# Adjustment of strain along [010] under uniaxial stress to set the Fermi velocity of TiMo (Cmmm)

Calculations with PBE in VASP were used to find the strain along [010] under uniaxial stress giving TiMo (Cmmm) a Fermi velocity of 4.38 ×10⁵ m/s, within 0.01 ×10⁵ m/s. Only the settings -0.5, 0, +0.5 and +1 % were available for the runs.

The search began at -0.5 %, which gave 4.35 ×10⁵ m/s. After the first run at an extreme setting gave a value that was too low, the search was limited to settings on one side. The result for +0.5 % was 4.40 ×10⁵ m/s. A linear estimate from the last two runs put the target at about +0.10 %. The run was made at 0 %, the nearest available, and gave 4.38 ×10⁵ m/s. This was close enough to 4.38 ×10⁵ m/s, and the search was closed after three runs.